Crystals of space group C2/m: looking for a suitable transverse speed of sound

The question was which of 11 crystals of space group C2/m has a transverse speed of sound of 1.3 km/s, to within 0.1 km/s. I calculated the transverse speed of sound for one candidate at a time with PET-OMAD-S in UPET.

The table below gives the mean nearest-neighbour distance for each candidate, taken from earlier calculations.

| candidate | mean nearest-neighbour distance (Å) |
|---|---|
| Ga2O3 | 1.868 |
| Sc2Ga2InN5 | 2.152 |
| Ti3CN2 | 2.103 |
| Ge4SnSe4S | 2.736 |
| Ti4NbN5 | 2.100 |
| KHgS | 2.813 |
| Ta2WMo2 | 2.732 |
| YInN2 | 2.348 |
| GaInS3 | 2.336 |
| NbW2Si4Ge2 | 2.615 |
| Ge7C | 2.176 |

For crystals of space group C2/m, previous results suggest that where the mean nearest-neighbour distance is larger, the transverse speed of sound is mostly lower. I let that guide the search.

1. The first candidate was Ge7C, with a transverse speed of sound of 2.9 km/s.
2. With the result too high, I turned to NbW2Si4Ge2, which has a larger mean nearest-neighbour distance (2.615 Å), and obtained 3.9 km/s.
3. So NbW2Si4Ge2 broke the rule of thumb by moving away from the target, and the mean nearest-neighbour distance isn't all that matters. The search carries on from here. With the result too high, I turned to KHgS, which has a larger mean nearest-neighbour distance (2.813 Å), and obtained 1.4 km/s.

This crystal fits the target, so no further candidates needed checking.